## Finding the share of Te replaced by Se at which CdTe (zinc blende) reaches a chosen mean nearest-neighbour distance

To see at which share of Te replaced by Se CdTe (zinc blende) attains a mean nearest-neighbour distance of 2.65 Å, within 0.01 Å, we run a sequence of calculations with PET-OMat-S+D3(BJ) in UPET. It is worth stating the constraint explicitly: the only settings available for runs are 0, 25, 50, 75 and 100 %.

At 0 %, the starting point, the result is 2.83 Å.
With the first run at one end of the range and its value too high, there is only one direction left to search. 50 % comes next and yields 2.71 Å.
If we draw a straight line through the last two points, it meets the target near 75 %. We take 75 %, the closest setting we have, and obtain 2.68 Å.
We are closer, though not yet there. Continuing to 100 %, we find 2.65 Å.
This is within the tolerance, and the search is complete after four runs.